Goal: a band gap of 0.4 eV, within 0.1 eV. Candidates: 10 crystals that contain cadmium. Method: PBE in Quantum ESPRESSO 7.5, one candidate per run. The structures come from an earlier relaxation with PBEsol.

Each candidate's mean atomic mass is known in advance. It is given below.

<table>
<tr><th>candidate</th><th>mean atomic mass (u)</th></tr>
<tr><td>Cd4Pb4SeS7 (Cm)</td><td>98.9</td></tr>
<tr><td>ZnCdTe2 (P4/mmm)</td><td>108.2</td></tr>
<tr><td>CdSnH2O4 (Pm)</td><td>37.1</td></tr>
<tr><td>CaCd2As2 (P-3m1)</td><td>82.9</td></tr>
<tr><td>CdSnPbCl6 (P312)</td><td>72.3</td></tr>
<tr><td>Mg2ZnCdO4 (Amm2)</td><td>36.3</td></tr>
<tr><td>SrCd2SbP (P3m1)</td><td>93.0</td></tr>
<tr><td>Na2CdSiO4 (Pmm2)</td><td>31.3</td></tr>
<tr><td>ZnCd2HgTe4 (I-4)</td><td>125.1</td></tr>
<tr><td>HfZnCd (Imma)</td><td>118.8</td></tr>
</table>

Among crystals that contain cadmium, earlier results link mean atomic mass and band gap. A higher mean atomic mass mostly means a smaller band gap. We pick candidates on that basis. The calculation for CdSnH2O4 comes first. It gives a band gap of 1.2 eV. Above the target. The next candidate, CdSnPbCl6, has a higher mean atomic mass of 72.3 u. It gives 1.8 eV. The result for CdSnPbCl6 moved away from the target. This goes against the rule of thumb. So the mean atomic mass is not all that counts. The search goes on. Since we're above the target, we try ZnCd2HgTe4, with its higher mean atomic mass of 125.1 u. It gives 0.5 eV. So this is the crystal we wanted. It meets 0.4 eV.